Finding a crystal with a given band gap among crystals of space group I-4

We have 11 crystals of space group I-4. We want one with a band gap of 1.61 eV, give or take 0.10 eV. Each candidate is calculated separately with LDA (VWN) in FLEUR. All structures had been relaxed in advance. That relaxation used PBEsol, a different method. We already know the mean atomic mass of each candidate. They are shown in the table below.

| candidate | mean atomic mass (u) |
|---|---|
| HfSi5N8 | 30.78 |
| ZnAu2SiS4 | 76.96 |
| Si5GeN8 | 23.22 |
| Cd4HgTe5 | 128.82 |
| ZnCdGe2As4 | 77.84 |
| SrCaTaGaO6 | 47.44 |
| CdCuAgSiSe4 | 78.47 |
| Li8PH2N | 8.54 |
| InTlTe5 | 136.74 |
| ZnGa2Se4 | 74.39 |
| BaSrNbBiO6 | 62.28 |

For crystals of space group I-4, a higher mean atomic mass mostly goes with a smaller band gap. Earlier results show this. It helps us pick the next candidate.

1. First we calculate Si5GeN8. The result is 3.53 eV.
2. The result is above what we want. We turn to ZnGa2Se4, which has a higher mean atomic mass of 74.39 u. Its calculation gives 1.33 eV.
3. A linear estimate from the last two results places the target near a mean atomic mass of 67.88 u. The closest remaining candidate is BaSrNbBiO6, at 62.28 u, giving 2.23 eV.

This search ends without finding the wanted crystal. The results so far narrow the mean atomic mass down to a range. The search rule narrows it in the same way. That range runs from 62.28 u to 74.39 u. No untried candidate has a mean atomic mass inside it. The closest we came was ZnGa2Se4, at 1.33 eV.